### Which of the elemental crystals has the wanted product of resistivity and mean free path

Search over 13 elemental crystals. Target product of resistivity and mean free path: 22.4 ×10⁻¹⁶ Ω m² within 0.4 ×10⁻¹⁶ Ω m². Each candidate is a separate optB86b-vdW calculation in VASP 6.6.1. Earlier calculations give the volume per atom for every candidate. These values are listed here.

| candidate | volume per atom (Å³) |
|---|---|
| Ba (bcc) | 58.36 |
| Pb (bcc) | 30.76 |
| Zr (fcc) | 22.62 |
| Hf (hcp) | 21.89 |
| Hf (bcc) | 21.56 |
| Ir (fcc) | 14.38 |
| Sn (I4_1/amd) | 27.71 |
| Rh (fcc) | 13.74 |
| Mo (bcc) | 15.56 |
| Cu (fcc) | 11.66 |
| Os (hcp) | 14.17 |
| Ag (fcc) | 17.09 |
| Li (fcc) | 20.58 |

Among elemental crystals, a larger volume per atom mostly goes with a larger product of resistivity and mean free path. This is known from earlier results. The search uses it to pick candidates.

1. Starting candidate: Ir, with 3.7 ×10⁻¹⁶ Ω m².
2. Too low. So the next pick has a larger volume per atom. Ba, with 58.36 Å³, gives 22.4 ×10⁻¹⁶ Ω m².

The target was 22.4 ×10⁻¹⁶ Ω m². This crystal meets it. No further candidates are needed.